## Which strain along [001] under uniaxial stress gives Ag3Au (Cmmm) the density we want

What strain along [001] under uniaxial stress puts the density of Ag3Au (Cmmm) at 12.16 g/cm³? Within 0.01 g/cm³ is good enough. We try settings one by one with PET-OMat-S in UPET. The choices are -1.5, 0, +1.5 and +3 %. Those are the only settings we can run.

At +3 %, the result is 12.07 g/cm³. That's our starting point. Our value is too low. Because stretching a crystal usually lowers its density, the next step is +1.5 %. It gives 12.10 g/cm³. The straight line through the last two results reaches the target near -1.5 %. So next is -1.5 %, the closest we have. That gives 12.16 g/cm³. So the answer is -1.5 %, with 12.16 g/cm³. We needed three runs to get there.

The table below lists every run so far, in order.

```json
[
  {"strain (%)": 3, "density (g/cm³)": 12.07},
  {"strain (%)": 1.5, "density (g/cm³)": 12.10},
  {"strain (%)": -1.5, "density (g/cm³)": 12.16}
]
```